**Tuning the volume per atom of LiAl3 (Cu3Au type) by strain along [111] under uniaxial stress**

I wanted to find the strain along [111] under uniaxial stress at which LiAl3 (Cu3Au type) had a volume per atom of 15.96 Å³, to within 0.01 Å³, and ran PBEsol calculations in VASP 6.6.1 to find it. The set of settings open to calculation was -0.75, 0, +0.75 and +1.5 %, and nothing else.

The first run, at 0 %, gave 16.02 Å³. With the result too high, I used the fact that stretching a crystal usually gives it more volume to pick the side of the next step. -0.75 % gave 15.96 Å³. That was within the tolerance of the target, so the search stopped there.